Problem: determine the biaxial strain in the (001) plane that gives Zr2SiGe (Pmn2_1) a volume per atom of 18.114 Å³ ± 0.040 Å³. Method: PET-OMat-S, as run in UPET 0.3.1. The setting can take only the values -3, -2, -1 and 0 %, and each run uses one of these.

A first calculation at 0 % gives 18.371 Å³. Result so far: too high. Physical basis for the next step: stretching a crystal usually gives it more volume. Next setting: -2 %, giving 17.857 Å³. From a linear estimate based on the last two runs, the target should be reached at roughly -1.0 %. The nearest available setting is -1 %, so the next run is made there. It gives 18.110 Å³. This meets the target of 18.114 Å³ within the tolerance. The search is complete.